# Finding the pressure that gives BaZr3O6 (R32) a desired lattice parameter c

The question here is at which pressure the lattice parameter c of BaZr3O6 (R32) reaches 13.0256 Å, within 0.0500 Å. Calculations with PBEsol in Quantum ESPRESSO are used to answer it. Calculations are available only at the following settings: 0, 5, 10 and 15 GPa.

At 0 GPa, the first run gives 13.1811 Å. The value so far is too high. Since pressure usually shortens the lattice parameters, the next setting to try is 10 GPa, which gives 12.7268 Å. Following a straight line through the previous two results leads to about 3.4 GPa, so the next run is at 5 GPa. It gives 12.9379 Å. Neither 0 GPa nor 5 GPa gives a result within the tolerance, although the target of 13.0256 Å lies between their results. Since they are neighbouring settings, there is nothing left to try. We report 5 GPa as the closest, with 12.9379 Å, and note that a straight line between the two results reaches the target near 3.2 GPa.